**Dependence of the minimum direct gap of MgO (rock salt) on thickness of a film with (110) faces**

This section determines the thickness of a film with (110) faces for which the minimum direct gap of MgO (rock salt) is 2.033 eV within 0.008 eV. All runs use PBEsol in GPAW 26.7.0. The calculations used crystal structures relaxed with PBE. Runs are available at 6, 9, 12 and 15 Å and at no intermediate or further settings.

Starting at 12 Å, the calculated value is 2.099 eV. The first value exceeds the target. To find which way to go, 6 Å is tried next, which gives 1.965 eV. The results at 6 Å and 12 Å enclose the target. A run at 9 Å, which lies between these settings, gives 2.035 eV. The result is within the tolerance, which ends the search. In total, three runs were needed.